Among 12 point defects in crystals that contain strontium, I looked for one with a defect formation energy of 6.00 eV, give or take 0.30 eV. Each candidate was calculated separately with r2SCAN in the unnamed plane-wave code.

Earlier calculations give the following outward shift of the neighbours for the candidates:

| candidate | crystal structure | defect | mean outward shift of neighbours (Å) |
|---|---|---|---|
| Sr2HfSnO6 | C2/m | O vacancy (3-fold site), cell of 29 atoms | -0.127 |
| SrSb2O6 | P-31m | Sb vacancy, cell of 26 atoms | 0.153 |
| SrNi2Ge | P6_3/mmc | Ni vacancy, cell of 31 atoms | 0.001 |
| SrCaCu2P2 | P-3m1 | Ca-on-Cu antisite, cell of 24 atoms | 0.120 |
| Sr2ZrTiO6 | I4/m | Sr vacancy, cell of 39 atoms | 0.117 |
| Sr2AlMoO6 | Fm-3m | Al vacancy, cell of 39 atoms | 0.130 |
| Sr3CaSi8 | R32 | Si vacancy (site 1 of 2), cell of 23 atoms | -0.044 |
| SrW2O6 | C2/m | O vacancy (site 1 of 2), cell of 26 atoms | -0.047 |
| BaSr2Ti3O9 | P-3m1 | O vacancy (site 1 of 2), cell of 29 atoms | 0.157 |
| Na2SrCdSb2 | Pmc2_1 | Cd vacancy, cell of 23 atoms | 0.018 |
| SrSO3 | P2_1/m | O vacancy (site 1 of 2), cell of 29 atoms | -0.179 |
| SrGa2Au2 | P4/nmm | Ga vacancy (5-fold site), cell of 29 atoms | -0.089 |

Looking at earlier results for point defects in crystals that contain strontium, those with a larger outward shift of the neighbours tend to have a higher defect formation energy. I used that to pick candidates.

1. I started with the Ca-on-Cu antisite in SrCaCu2P2, which gives 1.74 eV.
2. That's too low, so next is a crystal with a larger outward shift of the neighbours: the O vacancy in BaSr2Ti3O9, at 0.157 Å. It gives 5.82 eV.

It's within the tolerance, so this is the one. Total: two runs.